# Which of the crystals of space group P31m that contain sulfur has the formation energy we want?

The question is which of 9 crystals of space group P31m that contain sulfur has a formation energy of −0.77 eV/atom, to within 0.02 eV/atom. To answer it, we calculate the formation energy candidate by candidate, using SevenNet-0 in SevenNet 0.13.0.

Each candidate's volume per atom is known from earlier calculations, as shown in this table:

| candidate | volume per atom (Å³) |
|---|---|
| Zn5CdS6 | 21.13 |
| Hg6Te3SeS2 | 32.63 |
| Zn6Te3SeS2 | 25.38 |
| Mg3Zn2CdSe3S3 | 24.33 |
| Mg3ZnCd2Se3S3 | 25.37 |
| Cd6Te3SeS2 | 31.75 |
| Pb6Te3SeS2 | 40.51 |
| Na2SO | 18.34 |
| ZnCd5S6 | 25.18 |

We can use a trend seen in earlier results for crystals of space group P31m that contain sulfur. Those with a larger volume per atom mostly have a higher formation energy, which tells us where to look.

For Zn6Te3SeS2, the first one we try, the formation energy is −0.58 eV/atom. The value is above the target. We move to a smaller volume per atom and pick Zn5CdS6, with 21.13 Å³, which gives −0.77 eV/atom. This crystal matches the target of −0.77 eV/atom, so we are done after two runs.